LuYRu6C4 (P6/mmm): density controlled by biaxial strain in the (0001) plane

Target: a density of 9.860 g/cm³ ± 0.010 g/cm³ for LuYRu6C4 (P6/mmm). Setting varied: biaxial strain in the (0001) plane. Method: SevenNet-l3i5, run in SevenNet. Runs are possible only at the following settings: 0, +0.75, +1.5 and +2.25 %.

A first run at 0 % yields 10.132 g/cm³. So far the value is too high, and stretching a crystal usually lowers its density. Hence the next run uses +0.75 %. Result: 10.045 g/cm³.

By a straight line through the last two points, the target lies at about +2.34 %. +2.25 % is nearest and gives 9.867 g/cm³. This matches the target of 9.860 g/cm³ within the tolerance, so the search ends after three runs.